For GaP (zinc blende), the goal is an electronic permittivity of 10.606 within 0.004, and PBEsol calculations in the unnamed plane-wave code are used to find the strain along [001] under uniaxial stress that achieves it. Because the runs could be performed only at -1.6, -0.8, 0, +0.8 and +1.6 %, the search for the wanted value is restricted to these settings.

The search opens with a run at 0 %, which gives 10.632. Since the value is too high and one point gives no direction, we try +0.8 % next, which yields 10.660. A linear estimate from the last two runs points to about −0.74 %, so we run at −0.8 %, the closest available setting, and obtain 10.613.

Since the last change was in the right direction but too small, we go further to −1.6 % and obtain 10.604. This lies within the tolerance, so the search ends here. By interpolation between the runs, the setting for exactly 10.606 is about −1.422 %.